We search 10 crystals of space group P-43m for a volume per atom of 27.15 Å³, within 0.70 Å³. Candidates are calculated one by one with r2SCAN+D3(BJ) in VASP 6.6.1. The table gives the known mean atomic mass of each candidate.

```
candidate  mean atomic mass (u)
In4SbAs3                 100.73
Al3InSb4                  85.35
Cu4SnN4                   47.66
In4As3P                   89.38
Ga4SbAs3                  78.18
SnCl4                     52.10
Sn5C3                     78.70
Ga3AlN4                   36.52
SiGe3C4                   36.75
Ge5C3                     49.90
```

Among crystals of space group P-43m, those with a higher mean atomic mass mostly have a larger volume per atom, according to earlier results. The search follows this.

The first candidate is In4SbAs3. Its volume per atom comes out as 29.69 Å³. We need to come down, so we choose In4As3P, whose mean atomic mass is lower, at 89.38 u. This gives 27.38 Å³. This crystal fits. No further candidate is needed.